We are looking for a longitudinal speed of sound of 9.44 km/s, within 0.10 km/s, among 10 crystals of four elements. The longitudinal speed of sound is calculated for one crystal at a time, with GFN1-xTB in tblite 0.8.0. We start from the mean nearest-neighbour distance of the candidates, which earlier calculations provide:

\begin{tabular}{lr}
\hline
candidate & mean nearest-neighbour distance (Å) \\
\hline
AlGa3In2P6 (Cm) & 2.49 \\
HfSi4GeN8 (I-4) & 1.78 \\
Al4SbAsP2 (R3m) & 2.39 \\
GaIn3AsN3 (Cm) & 2.17 \\
Al4Ga4P7N (Cm) & 2.32 \\
Al4Ga2AsP5 (Cm) & 2.40 \\
Zr2HfWS8 (C2/m) & 2.48 \\
Al2Ga3As4P (R3m) & 2.43 \\
Si4Ge5Sn2C (Cm) & 2.33 \\
B3AsPN (Cm) & 1.77 \\
\hline
\end{tabular}

For crystals of four elements, earlier results show the mean nearest-neighbour distance and the longitudinal speed of sound mostly moving in opposite directions, so a larger mean nearest-neighbour distance suggests a lower longitudinal speed of sound. That guides our choice.

As a first try we take Al4Ga4P7N. The calculated longitudinal speed of sound is 6.24 km/s.

This is too low, so a crystal with a smaller mean nearest-neighbour distance is chosen next: HfSi4GeN8, with a mean nearest-neighbour distance of 1.78 Å. It gives 7.13 km/s.

Since the result is too low, B3AsPN comes next. Its mean nearest-neighbour distance of 1.77 Å is smaller. The calculation gives 9.41 km/s.

This crystal meets the target, and we have found it after three runs.